This section looks for the strain along [001] under uniaxial stress at which the volume per atom of Si2Ge3Sn (Imm2) is 24.569 Å³, within 0.010 Å³. All runs use optB88-vdW in CP2K 2026.2. Calculations can be carried out only at the following settings: -1, -0.5, 0, +0.5 and +1 %.

The first run, at 0 %, gives 24.473 Å³. Physically, stretching a crystal usually gives it more volume. The value so far being too low, the next run uses +0.5 % and produces 24.531 Å³.

Next, a linear estimate through the last two runs gives about +0.83 %, so the run is made at +1 %, the nearest available. It gives 24.591 Å³. None of the available settings gives a result within the tolerance. The target of 24.569 Å³ falls between the results of the neighbouring settings +0.5 % and +1 %. +1 % is the closer of the two, with 24.591 Å³, and a straight line between both results meets the target at about +0.82 %.